For 16 crystals of three elements, the aim was to find one with a minimum direct gap of 2.84 eV, within 0.20 eV. The minimum direct gap was obtained one candidate at a time, with PBE in FLEUR. All structures used here had first been relaxed with PBEsol.

The candidates are listed below together with their mean atomic mass, known from before.

<table>
<tr><th>candidate</th><th>structure</th><th>mean atomic mass (u)</th></tr>
<tr><td>CaZnF4</td><td>Cmmm</td><td>30</td></tr>
<tr><td>SrZn2As2</td><td>P-3m1</td><td>74</td></tr>
<tr><td>Li2BrCl</td><td>Amm2</td><td>32</td></tr>
<tr><td>BaPbO3</td><td>Imma</td><td>79</td></tr>
<tr><td>AgAu3O2</td><td>R-3m</td><td>122</td></tr>
<tr><td>In2AgF3</td><td>P-3m1</td><td>66</td></tr>
<tr><td>Ta2Cd2O7</td><td>Fd-3m</td><td>64</td></tr>
<tr><td>AlGa2Sb3</td><td>I-4m2</td><td>89</td></tr>
<tr><td>AlCuCl4</td><td>P-42c</td><td>39</td></tr>
<tr><td>Zr2Pb3S7</td><td>I4/mmm</td><td>86</td></tr>
<tr><td>Sc3InN4</td><td>Pm-3m</td><td>38</td></tr>
<tr><td>Mg3TeSe2</td><td>P-3m1</td><td>60</td></tr>
<tr><td>Ag2HCl</td><td>R-3m</td><td>63</td></tr>
<tr><td>Sc2Sn2O7</td><td>Fd-3m</td><td>40</td></tr>
<tr><td>CaZnO2</td><td>R-3m</td><td>34</td></tr>
<tr><td>BaCd2P2</td><td>P-3m1</td><td>85</td></tr>
</table>

The candidates were chosen with the help of earlier results for crystals of three elements, in which a higher mean atomic mass mostly goes together with a smaller minimum direct gap. The first calculation was done for Li2BrCl and gave a minimum direct gap of 4.77 eV. To bring the result down, Ta2Cd2O7 was taken next, as its mean atomic mass of 64 u is higher. It gave 2.51 eV. A linear estimate from the last two results places the target at a mean atomic mass of about 59 u. The nearest remaining candidate is Mg3TeSe2, at 60 u, which gave 1.34 eV. The result for Mg3TeSe2 moved away from the target, against the rule of thumb, so the mean atomic mass is not all that counts. The search was continued. To bring the result up, CaZnO2 was taken next, as its mean atomic mass of 34 u is lower. It gave 3.19 eV. A straight line through the last two results puts the target at a mean atomic mass of about 39 u. Of the candidates left, AlCuCl4 comes nearest (39 u), and it gave 2.82 eV. The target of 2.84 eV is met within the tolerance, so this crystal is the one that was sought.